The aim is to find, among 14 crystals of space group I-4m2, one with a longitudinal speed of sound of 4.94 km/s to within 0.20 km/s. Each candidate was calculated in turn with PET-MAD-S 1.6 in UPET. The volume per atom of each candidate is already known from earlier calculations:

```
candidate,volume per atom (Å³)
Mg3Be2Se4S,21.66
AlB2N3,7.27
Si4Ge5Sn,22.74
Hg5SeS4,26.84
Al2BAs2P,19.00
AlB2As3,16.53
AlB2P3,14.25
Mg5TeSe4,27.73
NbWO4,11.34
LaGa3Ag,20.27
MgCd4Se5,28.30
AlGa2As3,22.86
V3W2C5,12.01
Al3AsP2,21.30
```

For crystals of space group I-4m2, earlier results show that a larger volume per atom mostly goes with a lower longitudinal speed of sound. The choice of candidate follows this. The first candidate is Hg5SeS4, with a longitudinal speed of sound of 3.03 km/s. Below the target, hence a smaller volume per atom: Mg3Be2Se4S, with 21.66 Å³, gives 5.29 km/s. A linear estimate from the last two points suggests a volume per atom near 22.46 Å³. The closest remaining candidate is Si4Ge5Sn, at 22.74 Å³, giving 5.41 km/s. The result for Si4Ge5Sn moved away from the target, against the rule of thumb, so the volume per atom is not all that counts. The search continues. Being too high, the value called for a crystal with a larger volume per atom. AlGa2As3, at 22.86 Å³, was chosen and gave 5.01 km/s. So this is the one, and the search is complete after four runs.